Target: a band gap of 5.759 eV for LiTaO3 (R3c), within 0.004 eV. Variable: strain along [0001] under uniaxial stress. Method: HSE06@PBE in GPAW 26.7.0. The structures used here come from a prior relaxation with PBEsol. The available settings are restricted to -1.6, -0.8, 0, +0.8 and +1.6 %.

The first run, at 0 %, gives 5.711 eV. The result falls short of the target, and one run gives no direction. The second run, at -0.8 %, yields 5.735 eV. A straight line through the two latest results gives about -1.60 %. The nearest setting that can be used is -1.6 %. It gives 5.757 eV. That lies within the tolerance, so no further run is needed. Total: three runs.

The following table records each run in the sequence in which it was performed.

\begin{tabular}{lr}
\hline
strain (\%) & band gap (eV) \\
\hline
0 & 5.711 \\
-0.8 & 5.735 \\
-1.6 & 5.757 \\
\hline
\end{tabular}